**Finding the strain along [1-100] under uniaxial stress that gives Mn3Ir (P6_3/mmc) the volume per atom I want**

Which strain along [1-100] under uniaxial stress brings the volume per atom of Mn3Ir (P6_3/mmc) to 11.56 Å³, within 0.01 Å³, can be answered with PBE calculations in VASP, and that is what was done here. We can run the calculation at -2.25, -1.5, -0.75 and 0 % and at no other setting.

The first run, at −1.5 %, gives 11.60 Å³. At this point the result is too high. We know that stretching a crystal usually gives it more volume, so the search moves to −2.25 %, and that run gives 11.56 Å³. That meets the target within the tolerance, so we can stop here.